Using SevenNet with SevenNet-l3i5+D3(BJ), we determine the biaxial strain in the (0001) plane at which the volume per atom of WMoSe4 (P-6m2) comes to 19.7 Å³, allowing a tolerance of 0.1 Å³. Runs are limited to -1, 0, +1 and +2 %, and no intermediate settings are available.

The initial calculation at +2 % yields 20.6 Å³. So far the value is too high. It is known that stretching a crystal usually gives it more volume. The search therefore moves to 0 %, which gives 20.0 Å³. The last two results define a straight line that meets the target at about −1.0 %. At −1 %, the nearest setting available, the value is 19.7 Å³. This lies within the tolerance, and the search is complete after three runs in total.